This section searches for the pressure at which Al3Ga3WO12 (R3) has a mean nearest-neighbour distance of 1.868 Å, within 0.001 Å. The runs use LDA in VASP 6.6.1. The data set covers 0, 3, 6 and 9 GPa and no intermediate settings.

At 0 GPa, the starting run gives 1.880 Å.
The value so far is too high. Since pressure usually brings the atoms closer together, the next run uses 3 GPa, which gives 1.874 Å.
Drawing a straight line through the last two results puts the target near 6.0 GPa. The closest setting on offer, 6 GPa, gives 1.868 Å.
That result is close enough to 1.868 Å, and the search stops after three runs.